We look for the biaxial strain in the (010) plane at which Sn2H2O (C2/m) has a band gap of 0.38 eV, within 0.01 eV, using rev-vdW-DF2 in VASP. Runs are possible only at the following settings: -1.5, -0.75, 0, +0.75 and +1.5 %.

The search begins with a run at 0 %, which gives 0.36 eV. Too low so far, and with one point the direction is unknown. The run at -1.5 % gives 0.29 eV.

A straight line through the two latest results hits the target at about +0.43 %. The closest setting is +0.75 %, with a result of 0.38 eV. The result lies within the tolerance, and the search is done after three runs.

The following table gives each of these runs in turn, from first to last.

| strain (%) | band gap (eV) |
|---|---|
| 0 | 0.36 |
| -1.5 | 0.29 |
| 0.75 | 0.38 |